### Selecting from crystals of space group Pm-3m that contain nitrogen by lattice parameter a

Which of 11 crystals of space group Pm-3m that contain nitrogen has a lattice parameter a of 4.44 Å, within 0.04 Å? We calculate the lattice parameter a for one candidate at a time, with SCAN in VASP 6.6.1. Each candidate comes with a known mean atomic mass, listed below.

| candidate | mean atomic mass (u) |
|---|---|
| Hf4CN3 | 96 |
| ZnNi3N | 51 |
| Mg3ZnN | 30 |
| V4CN3 | 32 |
| Hf4C3N | 96 |
| Zr4CN3 | 52 |
| Cr3GaN | 48 |
| Nb4CN3 | 53 |
| In4CN3 | 64 |
| TiV3N4 | 32 |
| La3InN | 109 |

For crystals of space group Pm-3m that contain nitrogen, earlier results link the two properties: when the mean atomic mass is higher, the lattice parameter a is mostly larger. We choose candidates with this in mind. The first candidate is In4CN3. Its lattice parameter a comes out as 4.69 Å. The result lies above the target. The next candidate needs a lower mean atomic mass. We take Cr3GaN (48 u) and get 3.79 Å. The last two results give a linear estimate: a mean atomic mass of about 60 u. We take Nb4CN3, at 53 u, as the nearest remaining candidate. It gives 4.46 Å. This crystal meets the target. No further calculation is needed.